Locating a target formation energy among crystals of three elements

Calculations with r2SCAN in VASP are made for one candidate at a time, to find which of 12 crystals of three elements has a formation energy of -1.452 eV/atom within 0.060 eV/atom. For every candidate, the mean atomic mass is already available, as listed below.

| candidate | structure | mean atomic mass (u) |
|---|---|---|
| CaMoO4 | I4_1/amd | 33.34 |
| CoRhAs | P-62m | 78.92 |
| SrLi2Ga | R-3m | 42.81 |
| In7Sb2P5 | R3m | 85.87 |
| Al3Ni2Cu3 | C2/m | 48.62 |
| LiBiS2 | P4/mmm | 70.01 |
| MgAlAg2 | Heusler | 66.76 |
| TiTaAg2 | P-6m2 | 111.14 |
| MgIn2O4 | I4/mmm | 45.42 |
| Mn2Ni5Pt | P4/mmm | 74.80 |
| Ti4CO | I4_1md | 36.58 |
| Mg3Al2N4 | C2/c | 20.32 |

For crystals of three elements, a higher mean atomic mass has mostly been found together with a higher formation energy. The next candidate is chosen on this basis.

The search starts with Mn2Ni5Pt, giving -0.284 eV/atom. The result exceeds the target, and a candidate with a lower mean atomic mass is therefore chosen, namely SrLi2Ga (42.81 u). It yields -0.223 eV/atom. The value obtained for SrLi2Ga does not follow the expected tendency and moves away from the target. The mean atomic mass alone is thus not decisive, and the search proceeds. As the value is too high, CaMoO4 is calculated next, its mean atomic mass being lower at 33.34 u. The result is -2.751 eV/atom. A mean atomic mass of about 38.21 u is estimated for the target by a straight line through the last two points. Ti4CO, with 36.58 u, comes nearest and yields -1.416 eV/atom. Ti4CO meets the target with -1.416 eV/atom, after four runs.